We looked for an ionisation energy of 5.48 eV, within 0.10 eV, among 14 films with (001) faces. One candidate at a time was calculated with HSE06 in VASP. All structures were first relaxed with PBE, a method other than the one used here. Earlier calculations provide the band gap for every candidate. These values are given in the following table.

| candidate | crystal structure | film | band gap (eV) |
|---|---|---|---|
| Si(001) | C2/m | 11.1 Å, H-capped | 1.83 |
| ZrSiO4(001) | I4_1/a | 10.6 Å | 5.67 |
| GaN(001) | rock salt | 8.5 Å | 1.28 |
| Ge5Se2O8(001) | – | 9 Å, Se at the surface | 2.33 |
| SnO2(001) | rutile | 9.7 Å | 1.99 |
| PbF2(001) | Pnma | 11.5 Å | 5.67 |
| Ge(001) | diamond | 11.5 Å, H-capped | 1.52 |
| Na2InCuP2(001) | P-4m2 | 21.3 Å | 0.80 |
| OsS2(001) | Pa-3 | 11.3 Å | 1.16 |
| SnSe(001) | rock salt | 6.0 Å | 1.14 |
| Li2HIO(001) | Pnma | 9.9 Å | 4.73 |
| SiO2(001) | – | 8 Å, Si at the surface | 4.29 |
| CsI3(001) | Pnma | 15.7 Å | 2.83 |
| PbTe(001) | rock salt | 9.8 Å | 1.32 |

For films with (001) faces, earlier results indicate that the ionisation energy is mostly higher where the band gap is larger. The choice of candidates follows this trend. ZrSiO4(001) was calculated first and gave an ionisation energy of 8.54 eV. The last result exceeded the target. We therefore moved to a smaller band gap and calculated Ge5Se2O8(001) (2.33 eV), obtaining 7.07 eV. With the result above the target, we turned to Na2InCuP2(001), whose band gap of 0.80 eV is smaller. It yielded 2.58 eV. The last two results define a straight line that reaches the target at a band gap of about 1.79 eV. The nearest remaining candidate, Si(001) with 1.83 eV, gave 5.43 eV. It is therefore the crystal that was looked for. The search required four runs.